**Searching crystals that contain lithium for a given minimum direct gap**

Using CP2K with PBEsol, the minimum direct gap is calculated for one of 10 crystals that contain lithium after another, until one comes within 0.09 eV of 1.49 eV. The structures used here come from an earlier relaxation with r2SCAN. Each candidate's mean atomic mass is already available, as listed here.

```
candidate   structure  mean atomic mass (u)
NaLiTa2S6        Amm2                    58
LiTi2AlO6        Pmm2                    23
Li2ZrSeO6          R3                    28
CaLi2Ta2O7     I4/mmm                    44
NaLiTa2Se6       Amm2                    87
LiRePb2O6       Fm-3m                    70
Li2Ta4O11        R-3c                    54
LiSbO3            R-3                    35
Li4HfCO6           C2                    26
NaLiTa2O6        Amm2                    49
```

The choice here is guided by earlier results for crystals that contain lithium, where a higher mean atomic mass has mostly come with a smaller minimum direct gap.

The first crystal calculated is Li2Ta4O11. Its minimum direct gap is 3.65 eV.

That is above the target. Next comes NaLiTa2Se6, with a higher mean atomic mass of 87 u, and it gives 1.18 eV.

That is too low, so the next candidate has a lower mean atomic mass: LiRePb2O6, with 70 u. It gives 1.51 eV.

This crystal is within the tolerance, and the search is complete.